Which of 11 films that contain gallium has an ionisation energy of 5.167 eV, within 0.030 eV? We answer this by calculating the ionisation energy with PBEsol in Quantum ESPRESSO 7.5, one candidate after the other. Earlier calculations have already provided the mean nearest-neighbour distance of these candidates. They are listed here.

<table>
<tr><th>candidate</th><th>crystal structure</th><th>film</th><th>mean nearest-neighbour distance (Å)</th></tr>
<tr><td>GaAgTe2(110)</td><td>I-42d</td><td>8.9 Å</td><td>2.621</td></tr>
<tr><td>Al3Ga2InN6(010)</td><td>Cm</td><td>4.8 Å</td><td>1.854</td></tr>
<tr><td>AlGaInP3(010)</td><td>Cm</td><td>5.9 Å</td><td>2.371</td></tr>
<tr><td>ZnGaTlO4(11-20)</td><td>R3m</td><td>8.5 Å</td><td>1.961</td></tr>
<tr><td>Ga2AsN(11-20)</td><td>R3m</td><td>5.4 Å</td><td>2.043</td></tr>
<tr><td>Ga3InAs2P2(010)</td><td>Cm</td><td>10.0 Å</td><td>2.388</td></tr>
<tr><td>AlGa3In2N6(10-10)</td><td>P31m</td><td>14.8 Å</td><td>1.936</td></tr>
<tr><td>GaIn3P4(11-20)</td><td>R3m</td><td>10.2 Å</td><td>2.456</td></tr>
<tr><td>AlGaPN(11-20)</td><td>P3m1</td><td>5.3 Å</td><td>1.975</td></tr>
<tr><td>AlGa3As3P(11-20)</td><td>R3m</td><td>7.9 Å</td><td>2.399</td></tr>
<tr><td>GaTlAsP(11-20)</td><td>P3m1</td><td>8.2 Å</td><td>2.440</td></tr>
</table>

For films that contain gallium, earlier results suggest that the ionisation energy is mostly lower when the mean nearest-neighbour distance is larger. The choice of candidates follows this trend.

The first candidate is AlGaPN(11-20), and its ionisation energy comes out as 5.433 eV.

Since the value is too high, we pick AlGaInP3(010), whose mean nearest-neighbour distance is larger at 2.371 Å. The calculation gives 5.460 eV.

The result for AlGaInP3(010) does not follow the rule of thumb and moves away from the target. We keep in mind that the mean nearest-neighbour distance is not the only factor and go on. Since the value is too high, we pick GaAgTe2(110), whose mean nearest-neighbour distance is larger at 2.621 Å. The calculation gives 5.177 eV.

Since this matches 5.167 eV within the tolerance, the search ends with this crystal.